# A search over the strain along [010] under uniaxial stress for a target volume per atom of Ba2Si3Ge (Imm2)

The task is to find the strain along [010] under uniaxial stress that brings the volume per atom of Ba2Si3Ge (Imm2) to 26.690 Å³, within 0.030 Å³. Each run is a calculation with PET-OMat-S in UPET. Runs are possible at -1.5, 0, +1.5 and +3 %, and at no other setting.

A first calculation at 0 % yields 26.507 Å³. So far the result is too low. It is known that stretching a crystal usually gives it more volume. The search therefore moves to +1.5 %. The value there is 26.685 Å³. This is within the tolerance. No further run is needed.